The volume per atom of Ru2SnPb3O9 (P4/mmm) as a function of biaxial strain in the (100) plane

For Ru2SnPb3O9 (P4/mmm), we seek the biaxial strain in the (100) plane at which the volume per atom equals 12.88 Å³ within 0.03 Å³, using PET-OMat-S calculations in UPET. For reference, the available settings are -2, -1, 0, +1 and +2 %, and no others.

We begin at 0 %, which gives 13.16 Å³.
A value that is too high calls for a change of setting, and stretching a crystal usually gives it more volume. The next choice is -2 %, with a result of 12.90 Å³.
This falls within the tolerance, so the search is complete.